**Progress report: biaxial strain in the (0001) plane and the strain normal to the plane of AuSn (NiAs type)**

The question for AuSn (NiAs type) is at which biaxial strain in the (0001) plane its strain normal to the plane reaches −1.19 %, within 0.20 %. I am answering it with r2SCAN+D3(BJ) calculations in VASP. Runs are possible only at -2.4, -1.2, +1.2 and +2.4 %, so the answer has to come from these settings.

My first calculation was at −2.4 %. The result is 2.01 %. The value so far was too high. Since a crystal that is stretched in a plane usually gets thinner across it, I moved to −1.2 %, on the side this points to, and obtained 0.85 %. Drawing a straight line through the last two results, I estimate the target at roughly +0.9 %. I ran the closest available setting, +1.2 %, and got −0.70 %. From a straight line through the two most recent points, the target should be near +2.0 %. Running at +2.4 %, the closest available setting, gives −1.31 %. Since this is within the tolerance, no further runs were needed.